## Locating a chosen minimum direct gap within crystals that contain germanium

The aim of this search is a minimum direct gap of 5.61 eV within 0.10 eV among 13 crystals that contain germanium. The minimum direct gap of each candidate was calculated individually with PBE0 in PySCF 2.15.1. All calculations used structures that had previously been relaxed with PBEsol. For all candidates, the mean atomic mass is known beforehand. The values are listed below.

| candidate | structure | mean atomic mass (u) |
|---|---|---|
| TiGeO4 | Cmmm | 31 |
| SiGe | I-4m2 | 50 |
| ZnGeN2 | P3m1 | 42 |
| SiGeO4 | Cmmm | 27 |
| SiGe | R3m | 50 |
| ZrGeO4 | Cmmm | 38 |
| Si2Ge | P-3m1 | 43 |
| Ge2Sn2Te3Se | Cm | 106 |
| HfGeO4 | Cmmm | 53 |
| Si5Ge | P3m1 | 36 |
| GePb2Se3 | P-3m1 | 121 |
| Si5Ge3 | Cm | 45 |
| SiGe7 | P3m1 | 67 |

To choose among the candidates, I relied on earlier results for crystals that contain germanium: in these, the minimum direct gap is mostly smaller where the mean atomic mass is higher.

The minimum direct gap of ZrGeO4, the first candidate, is 3.62 eV. To raise the result, I turned to SiGeO4, which has a lower mean atomic mass of 27 u. Its result is 5.55 eV. The search therefore ends here, with this crystal as the one sought.